We search 8 films that contain arsenic for a density of states near the Fermi level of 1.2 states/eV per atom, within 0.1 states/eV per atom, calculating one candidate after another with rev-vdW-DF2 as implemented in CP2K. Each candidate's mean nearest-neighbour distance has been calculated before, and the values are gathered here.

| candidate | crystal structure | film | mean nearest-neighbour distance (Å) |
|---|---|---|---|
| Sc5In5As4N6(11-20) | – | 8 Å, As at the surface | 2.286 |
| MoSiAs(001) | – | 8 Å, As at the surface | 2.635 |
| BaRu2As2(101) | I4/mmm | 11.8 Å | 2.630 |
| BaPdAs(11-20) | P-6m2 | 6.5 Å | 2.778 |
| Cu4SbAs(001) | – | 12 Å, As at the surface | 2.592 |
| BaRh2As2(101) | I4/mmm | 3.8 Å | 2.594 |
| NiSi2AsP2(010) | – | 11 Å, As at the surface | 2.286 |
| Hf2Ge2SbAs(100) | – | 8 Å, As at the surface | 2.752 |

Among films that contain arsenic, earlier results indicate that the mean nearest-neighbour distance and the density of states near the Fermi level tend to rise together. This is used to guide the choice. The search opens with MoSiAs(001), and its density of states near the Fermi level is 0.8 states/eV per atom. The value falls short, so we move to BaPdAs(11-20), with a larger mean nearest-neighbour distance of 2.778 Å, and obtain 1.1 states/eV per atom. That makes it the crystal the search was after, and it ends after two runs.